The task is to find the biaxial strain in the (010) plane at which Sc3AlGaN5 (Imm2) has a maximum zone-centre phonon frequency without LO shift of 656.8 cm⁻¹, within 2.0 cm⁻¹. The runs use r2SCAN in the unnamed code. Runs can be done only at 0, +0.75, +1.5 and +2.25 %.

Starting at 0 %, the result is 701.1 cm⁻¹. Result of the first run: too high, at an extreme setting. That leaves the settings on one side only. Next: +1.5 %, which gives 670.1 cm⁻¹. From the last two runs, a linear estimate gives about +2.14 %. Of the settings available, +2.25 % is nearest: 655.5 cm⁻¹. The search therefore ends here, after three runs, with a result close enough to 656.8 cm⁻¹.